Matching a required density within crystals of space group P1

Candidates are taken from 11 crystals of space group P1 and calculated one by one with VASP 6.6.1 at the PBE level, until one has a density within 0.05 g/cm³ of 4.46 g/cm³. Mean atomic mass of the candidates, known in advance:

| candidate | mean atomic mass (u) |
|---|---|
| SiGeSnO6 | 35 |
| Si2GeSn3O12 | 38 |
| TaNbAl2N4O2 | 42 |
| BiSbAsPO10 | 43 |
| YScSiGeO7 | 32 |
| Al2In2SbAs2P | 73 |
| LiCuAgTeS3I | 66 |
| Si8GeSnC10 | 27 |
| GeSnSb4Se8 | 94 |
| Ba2Se3S | 91 |
| GaIn3Se5S | 84 |

Trend used for selection, valid for crystals of space group P1: a higher mean atomic mass usually goes with a higher density, according to earlier results.

GaIn3Se5S is calculated first. Result: 5.59 g/cm³.

This is too high, so a crystal with a lower mean atomic mass is next: SiGeSnO6, with 35 u. It gives 3.82 g/cm³.

The value is too low. LiCuAgTeS3I, whose mean atomic mass is higher at 66 u, is calculated next and gives 4.44 g/cm³.

This is the crystal being searched for, and the search ends.